We ask at which share of Br replaced by Cl the lattice parameter b of Cs2Mg2I3Br3 (Pm) reaches 6.7049 Å, within 0.0080 Å, and answer this with calculations using PBEsol in VASP. We restrict the runs to 0, 33.3, 66.7 and 100 %, and no intermediate settings are computed.

At 66.7 %, the first calculation yields 6.5867 Å.

We need a second point to find the direction, as the result is too low. At 33.3 %, the calculation yields 6.6510 Å.

A linear estimate places the target at about 5 %. Taking the nearest available setting, 0 %, we obtain 6.7055 Å.

This meets the target of 6.7049 Å within the tolerance, so no further runs are needed.